### Finding the biaxial strain in the (0001) plane that gives Ga4Te3S (P3m1) the wanted band gap

Target: a band gap of 0.527 eV for Ga4Te3S (P3m1), within 0.005 eV, to be reached by adjusting the biaxial strain in the (0001) plane. Runs use PBE+D3(BJ) in GPAW 26.7.0. Calculations are available at -3, -2, -1 and 0 % and at no other settings.

Starting at 0 %: 0.438 eV. Result too low at the extreme setting used first. Only one side is left to try, starting with -1 %: 0.484 eV.

A straight line through the last two runs reaches the target at about -1.9 %. The nearest available setting is -2 %, which gives 0.527 eV. Target reached within the tolerance after three runs, so no further runs are needed.